The question here is which biaxial strain in the (001) plane brings the volume per atom of Sn2TeSe (Amm2) to 28.8 Å³ within 0.2 Å³. It is answered with rev-vdW-DF2 calculations in VASP. The choice is limited to -3, -1.5, 0, +1.5 and +3 %, because runs were possible only at these settings.

Starting at 0 % gives a value of 29.5 Å³. Up to this point the value was too high. It is known that stretching a crystal usually gives it more volume, so the search moved to -1.5 % and obtained 28.7 Å³. The result lies close enough to 28.8 Å³ to count as a match, and the search stopped here. By interpolation between the runs, exactly 28.8 Å³ corresponds to about -1.31 %.